The candidates are 10 crystals that contain nitrogen, and the target is a minimum direct gap of 5.731 eV, within 0.200 eV. Calculations with G0W0@LDA in ABINIT 10.8.3 treat them one at a time. Structural relaxation preceded these calculations and used PBE.

Known values of mean atomic mass for the candidates are as follows.

| candidate | structure | mean atomic mass (u) |
|---|---|---|
| BN | wurtzite | 12.4 |
| KNO3 | R3m | 20.2 |
| ScBN2 | P3m1 | 20.9 |
| Al2GaN3 | P3m1 | 27.6 |
| YAlN2 | P4/mmm | 36.0 |
| Be2InN2Cl | P-6m2 | 32.7 |
| AlN | wurtzite | 20.5 |
| Ga2InN3 | P-3m1 | 49.4 |
| AlN | rock salt | 20.5 |
| ScN | zinc blende | 29.5 |

For crystals that contain nitrogen, earlier results link a higher mean atomic mass with a smaller minimum direct gap in most cases, which indicates where to look next. The first candidate is BN, with a minimum direct gap of 10.201 eV. This is too high, so a crystal with a higher mean atomic mass is next: ScN, with 29.5 u. It gives 3.581 eV. Joining the last two points by a straight line gives about 23.9 u as the mean atomic mass for the target. Among those left, ScBN2 at 20.9 u is nearest, with a result of 3.110 eV. The step to ScBN2 led away from the target, against the rule of thumb, so the mean atomic mass cannot be the whole story. The search carries on. The next candidate, KNO3, has a lower mean atomic mass of 20.2 u, chosen because the last result was too low. Its result is 7.166 eV. The next candidate, AlN (wurtzite), has a higher mean atomic mass of 20.5 u, chosen because the last result was too high. Its result is 5.694 eV. This is the crystal sought, and the search ends.